## Search among crystals that contain phosphorus for a target density

Aim: among 11 crystals that contain phosphorus, find one with a density of 5.300 g/cm³ (tolerance 0.200 g/cm³). Each candidate is calculated in turn with PBE+D3(BJ), using VASP 6.6.1.

The table gives the mean atomic mass of every candidate, already known before the search.

```
candidate         mean atomic mass (u)
AlPSe4 (I222)                       62
Zn2GeP2Cl2 (C2)                     48
AlSbPN (P3m1)                       48
ZrP2H2O6 (P-3m1)                    23
VInP2I2 (Pm)                        80
PTeBr (P-6m2)                       79
GaIn3As3P (Amm2)                    84
Cd2BiPTe6 (P31m)                   123
Ta2PBrN2 (Pc)                       83
Al3SbAsP (P3m1)                     51
B4PN3 (Imm2)                        15
```

Past results for crystals that contain phosphorus: where the mean atomic mass is higher, the density is mostly higher too. Choosing candidates on that basis.

Started with AlSbPN. Its density comes out at 4.314 g/cm³.

Since the last result is too low, tried AlPSe4 (a higher mean atomic mass, 62 u) and got 3.876 g/cm³.

AlPSe4 breaks the rule of thumb, moving away from the target. So the mean atomic mass does not settle the matter by itself. Carrying on. Result below target. Next candidate GaIn3As3P, whose mean atomic mass of 84 u is higher. It gives 5.274 g/cm³.

This is the crystal sought (target 5.300 g/cm³). Search stopped after three runs.